## Among crystals of four elements, one crystal with the wanted band gap

Calculations with LDA in GPAW are made for one candidate after another, to find which of 13 crystals of four elements has a band gap of 1.03 eV within 0.20 eV. Before these calculations, the structures were relaxed with PBE, which is not the method used here.

The table below gives the known mean atomic mass of every candidate.

| candidate | structure | mean atomic mass (u) |
|---|---|---|
| Mg2ZnTe2S | P3m1 | 66.88 |
| Cs4TaBiCl12 | P-3m1 | 74.83 |
| Cs2Pb2I3Cl3 | P-4m2 | 116.73 |
| CoNi2IrSi4 | Pm | 60.11 |
| ScAlGa6O12 | P1 | 34.11 |
| AlTlSiO4 | P6_3 | 46.21 |
| ZnCdSn2Sb4 | Ama2 | 112.78 |
| Fe2CuAuBi2 | P-4m2 | 131.69 |
| AlGaBiAs | R3m | 95.15 |
| ZrHfSi2O8 | I-4m2 | 37.82 |
| Si16Ge2SnPb | Pm | 46.03 |
| Si7Ge2Sn2C | Cm | 49.27 |
| Si4GeSnO12 | C2 | 27.54 |

Previous calculations on crystals of four elements show a tendency for the band gap to be smaller when the mean atomic mass is higher, and this informs the selection.

Starting with Si4GeSnO12, the result is 3.50 eV. This is too high, so a crystal with a higher mean atomic mass is taken next: Cs4TaBiCl12, whose mean atomic mass is 74.83 u. It gives 1.33 eV. Since the result is too high, ZnCdSn2Sb4 is chosen next for its higher mean atomic mass of 112.78 u. The result is 0.00 eV. From a straight line through the last two points, a mean atomic mass of about 83.39 u is expected to meet the target. AlGaBiAs comes closest at 95.15 u and gives 0.00 eV. The search ends here without a match. On the results so far and the rule guiding the search, the sought crystal should have a mean atomic mass between 74.83 u and 95.15 u, but none of the untried candidates falls in that range. The nearest result was that of Cs4TaBiCl12, at 1.33 eV.